Calculations with VASP 6.6.1 at the PBEsol level are used to find the pressure at which Be (hcp) has a c-axis thermal expansion coefficient at 300 K of 7.5 ×10⁻⁶/K ± 0.1 ×10⁻⁶/K. Calculations are available only at 0, 1.5, 3, 4.5 and 6 GPa.

At 3 GPa, the first calculation yields 7.2 ×10⁻⁶/K.
The value is below the target, and the direction of change is not yet known. A second run at 6 GPa gives 6.6 ×10⁻⁶/K.
From the last two points, a straight line predicts the target at about 1.5 GPa. Running at 1.5 GPa, the nearest available value, gives 7.6 ×10⁻⁶/K.
This is within the tolerance, and the search ends.